**Finding the biaxial strain in the (001) plane that gives FeRh (CsCl type) a target density of states near the Fermi level**

This search aims to find the biaxial strain in the (001) plane at which FeRh (CsCl type) attains a density of states near the Fermi level of 0.957 states/eV per atom, to within 0.004 states/eV per atom, using PBE calculations in ABINIT 10.8.3. The calculations start from structures that had already been relaxed with PBEsol. Only the settings -4.5, -3, -1.5 and 0 % were available for the calculations, and any answer must be drawn from them.

At 0 %, the initial run gives 0.948 states/eV per atom.

With the first run at a limit of the range and its value too low, the search could move in one direction only. It turned next to -1.5 %, and the result was 0.958 states/eV per atom. That is close enough to the target of 0.957 states/eV per atom, and the search is complete after two runs.